### On the biaxial strain in the (0001) plane required for a chosen volume per atom in LaYAl2O6 (R32)

The aim is to find the biaxial strain in the (0001) plane that brings the volume per atom of LaYAl2O6 (R32) to 10.39 Å³ with a tolerance of 0.02 Å³. Calculations are carried out at the PBEsol level in GPAW 26.7.0. Runs are available exclusively at -2.4, -1.6, -0.8 and 0 %, and no intermediate settings were examined.

Starting at −1.6 %, we obtain 10.28 Å³.

The result to date is too low. It is established that stretching a crystal usually gives it more volume, so the search continues with −0.8 %, for which a value of 10.40 Å³ is obtained. Agreement with 10.39 Å³ is thus achieved within the tolerance, concluding the search after two runs.